The question is which of 10 tungsten vacancies has a defect formation energy of 2.92 eV, within 0.10 eV. The defect formation energy is calculated with rev-vdW-DF2 in VASP, for one candidate at a time. The table below lists the outward shift of the neighbours of each candidate. These values come from earlier calculations.

```
candidate    crystal structure                                                               defect  mean outward shift of neighbours (Å)
WMoTeS3                   P3m1                                          W vacancy, cell of 23 atoms                                 −0.02
WMoTe4                   P-6m2                                          W vacancy, cell of 23 atoms                                 −0.08
NbW3Se8                   Pmm2                            W vacancy (site 3 of 3), cell of 23 atoms                                  0.04
W2Te3Se                   P3m1                  W vacancy (next to 3 Se and 3 Te), cell of 23 atoms                                  0.00
ZrWSeS3                   P3m1                                          W vacancy, cell of 23 atoms                                  0.10
W2Mo2Te7S                   Pm                           W vacancy (10-fold site), cell of 23 atoms                                 −0.42
NbW2SnS8                 P-6m2                                          W vacancy, cell of 35 atoms                                  0.07
W3MoTe8                  P-6m2                            W vacancy (site 2 of 2), cell of 35 atoms                                 −0.07
W2Mo2Te5Se3               P3m1                           W vacancy (next to 6 Te), cell of 35 atoms                                 −0.09
WMoO4                    P-6m2  W vacancy, +2% biaxial strain in the (0001) plane, cell of 23 atoms                                  0.10
```

For tungsten vacancies, a larger outward shift of the neighbours mostly goes with a higher defect formation energy. The search uses this as a guide. The first candidate is the W vacancy in WMoTe4. Its defect formation energy comes out as 2.36 eV. Since this is too low, the W vacancy in W2Te3Se is chosen next. Its outward shift of the neighbours, 0.00 Å, is larger. It gives 2.97 eV. The value is close enough to 2.92 eV. This crystal is therefore the answer.